Searching crystals of space group I-4 for a chosen volume per atom

Among 10 crystals of space group I-4, we look for a volume per atom of 20.92 Å³ with a tolerance of 0.50 Å³. The volume per atom of each candidate is calculated with OFR2 in VASP, one at a time.

The mean atomic mass is known for all candidates and is given below.

| candidate | mean atomic mass (u) |
|---|---|
| Na2AlGaS4 | 34 |
| AlGaAu2S4 | 77 |
| AlGaAg2S4 | 55 |
| YScV2O8 | 30 |
| Be2SiGeP4 | 30 |
| CuAgHgSiTe4 | 114 |
| BeCu2GeSe4 | 66 |
| BeCu2GeTe4 | 90 |
| Be2SiGeAs4 | 52 |
| Lu4GeSnTe2 | 143 |

For crystals of space group I-4, earlier results give a useful rule: when the mean atomic mass is higher, the volume per atom is mostly larger too. The choice below follows this rule.

The first calculation is for YScV2O8 and gives 10.99 Å³.

The result is below the target. The next choice is a crystal with a higher mean atomic mass: BeCu2GeTe4, at 90 u. It gives 25.04 Å³.

Linear estimate from the last two results: mean atomic mass about 72 u. The nearest remaining candidate, AlGaAu2S4 at 77 u, gives 20.72 Å³.

This result is within the tolerance, so this is the crystal being sought.